The task is to find the strain along [0001] under uniaxial stress at which Zn2GeSnO6 (R3) has a density of 6.70 g/cm³, to within 0.01 g/cm³. The calculations use rigid-ion Morse in LAMMPS 22 Jul 2025. The choice of settings is limited to -1.5, 0, +1.5 and +3 %.

A first run at 0 % returns 6.80 g/cm³. It is known that stretching a crystal usually lowers its density. The value so far is too high, so the next run uses +1.5 %, with a result of 6.75 g/cm³. The last two runs define a line that meets the target near +3.0 %. Running at +3 %, the nearest setting, gives 6.70 g/cm³. The deviation from the target of 6.70 g/cm³ is within the tolerance, so no further runs are needed.